We have 11 sulfur-doped crystals. We want one with a substitution energy of -0.43 eV, give or take 0.10 eV. Each candidate is calculated separately with MACE-MPA-0 in MACE.

Earlier calculations give the distance to the site's neighbours of each candidate. The table below lists these values.

```
candidate  crystal structure                     defect  mean distance to neighbours (Å)
GaInAs2                  R3m  S-doped, cell of 28 atoms                            2.589
Al6P5N                  P31m  S-doped, cell of 36 atoms                            2.429
YSc3B8                P6/mmm  S-doped, cell of 24 atoms                            1.989
Ge3N4                  I-43d  S-doped, cell of 28 atoms                            2.264
Ga4Sb3As                 R3m  S-doped, cell of 32 atoms                            2.581
Ta4NbC4                 I4/m  S-doped, cell of 36 atoms                            2.389
PbO2                  rutile  S-doped, cell of 24 atoms                            2.572
Nb2CN                   Imm2  S-doped, cell of 32 atoms                            2.400
In4As2PN                  Cm  S-doped, cell of 32 atoms                            2.727
TaNbC2                 P-6m2  S-doped, cell of 32 atoms                            2.373
GaSb             zinc blende  S-doped, cell of 32 atoms                            2.532
```

For sulfur-doped crystals, a larger distance to the site's neighbours mostly goes with a lower substitution energy. Earlier results show this. It helps us pick the next candidate.

1. The first candidate is S-doped Ga4Sb3As. Its substitution energy comes out as -0.01 eV.
2. The result is above what we want. We turn to S-doped GaInAs2, which has a larger distance to the site's neighbours of 2.589 Å. Its calculation gives -0.43 eV.

That is a match. The crystal meets the target of -0.43 eV, and the search ends after two runs.